## Selection among crystals that contain aluminium by band gap

From a set of 13 crystals that contain aluminium, a crystal with a band gap of 2.48 eV is sought, with a tolerance of 0.10 eV. The band gap is computed for one candidate at a time using PBEsol in VASP. The mean nearest-neighbour distance of each candidate is known from earlier calculations and is listed below.

| candidate | structure | mean nearest-neighbour distance (Å) |
|---|---|---|
| TiTaAl6 | Cmmm | 2.696 |
| AlCoRuSn | P4mm | 2.594 |
| Al5GaSb4P2 | Cm | 2.517 |
| AlInS3 | R-3c | 2.409 |
| Al2GaN3 | Cm | 1.900 |
| LiAlCd2Te4 | I-42m | 2.687 |
| Al2SiO5 | P-1 | 1.725 |
| YAlN2 | C2 | 1.958 |
| AlCu5AgSn | R3m | 2.485 |
| NbAl2Ru3 | Cmmm | 2.609 |
| MnAl2Ni3 | P4/mmm | 2.476 |
| Al2InN3 | P-3m1 | 2.096 |
| LiAl2Hg2 | P4/nmm | 2.720 |

Earlier results for crystals that contain aluminium show that those with a larger mean nearest-neighbour distance mostly have a smaller band gap. This relation is used to guide the choice of candidates.

The first candidate is LiAl2Hg2, whose band gap comes out as 0.00 eV.

Being below the target, this result points to a crystal with a smaller mean nearest-neighbour distance. Al2InN3, whose mean nearest-neighbour distance is 2.096 Å, gives 2.48 eV.

This is the crystal that was sought, and the search concludes here.